We have 12 crystals that contain tin and want one with a density of 2.7 g/cm³, allowing 0.2 g/cm³. Calculations with MACE-MPA-0 in MACE are made for one candidate at a time.

Each candidate's mean atomic mass is already available. The table below collects these values.

```
candidate,mean atomic mass (u)
Ge4SnTe5 (I4/mmm),104.72
Sn2SeS (C2/m),87.11
CaCdPtSn (Amm2),116.57
SnSb (rock salt),120.23
Hf2GeSnO8 (I-4m2),56.36
LiTlSnP2 (P-4m2),78.40
Ge3SnO8 (P3m1),38.72
Si5Ge2Sn (Pm),50.55
GeSn3C4 (P-43m),59.60
Si5Sn (P-6m2),43.19
Lu4GeSnTe2 (I-4),143.30
Ni3CuSn2 (Immm),79.51
```

A useful guide comes from earlier results for crystals that contain tin. Those with a higher mean atomic mass mostly have a higher density, so we pick candidates with this in mind.

The search opens with LiTlSnP2. Its density is 4.6 g/cm³. This is too high, so we turn to a crystal with a lower mean atomic mass: Si5Sn, whose mean atomic mass is 43.19 u. It gives 3.1 g/cm³. The result is above the target. We therefore try Ge3SnO8, with a lower mean atomic mass of 38.72 u, and obtain 2.8 g/cm³. The search is finished, since this crystal comes close enough to 2.7 g/cm³. It took three runs.